# Lattice parameter c of Rh3Se8 (R-3) as a function of share of Rh replaced by Sb

The question is at which share of Rh replaced by Sb the lattice parameter c of Rh3Se8 (R-3) reaches 10.11 Å, within 0.03 Å. We answer it with PBEsol calculations in VASP 6.6.1. For this question, the choice is limited to 0, 33.3, 66.7 and 100 %, since those are the only settings at which runs are possible.

At 100 %, the result is 10.63 Å. Starting from an extreme setting, the first result was too high. Settings on that side are exhausted by definition, so we move inward to 66.7 %. The result there is 10.44 Å. The last two runs suggest, by a straight line, a setting of about 9 %. At 0 %, the closest available, the result is 10.13 Å. This falls inside the tolerance, so no further runs are needed. In total the search took three runs.